The question is which pressure brings the density of K4CdAs2 (R-3m) to 3.259 g/cm³, within 0.030 g/cm³. Calculations with r2SCAN in VASP answer it. The set of possible settings is limited to 0, 2, 4 and 6 GPa.

Starting at 0 GPa yields 2.583 g/cm³. The value so far is too low. It is known that pressure raises the density. This points to 2 GPa. The run there gave 2.854 g/cm³.

Right direction, too small a step. The next setting is 6 GPa. It yields 3.239 g/cm³. This is within the tolerance. The search ends.